The density of H3C4S2NO (P-1) was to be brought to 2.221 g/cm³, within 0.020 g/cm³, by choice of the pressure. The runs used HSE06+D3 in VASP 6.6.1. The set of settings was fixed in advance at 0, 1.5, 3 and 6 GPa, so runs could be made at these values only.

The search began at 1.5 GPa, which gave 1.905 g/cm³. The result up to this point was too low, and pressure raises the density. The search therefore went on with 6 GPa, which gave 2.210 g/cm³. That met the target of 2.221 g/cm³ within the tolerance, so the search stopped.